Reaching a chosen strain normal to the plane in ScGe2SbTe5 (P3m1) by adjusting the biaxial strain in the (0001) plane

For ScGe2SbTe5 (P3m1), the biaxial strain in the (0001) plane giving a strain normal to the plane of −1.782 % within 0.200 % is sought through rev-vdW-DF2 calculations in Quantum ESPRESSO. Within this study, simulations are restricted to -2, -1, +1 and +2 %.

Starting from −1 %, the result is 0.775 %. At this stage the result is too high. It is known that a crystal that is stretched in a plane usually gets thinner across it. The search therefore moves to +1 %, which yields −0.801 %. A straight line through the last two runs reaches the target near +2.2 %. The nearest available setting, +2 %, gives −1.644 %. This lies within the tolerance of the target, so the search ends after three runs.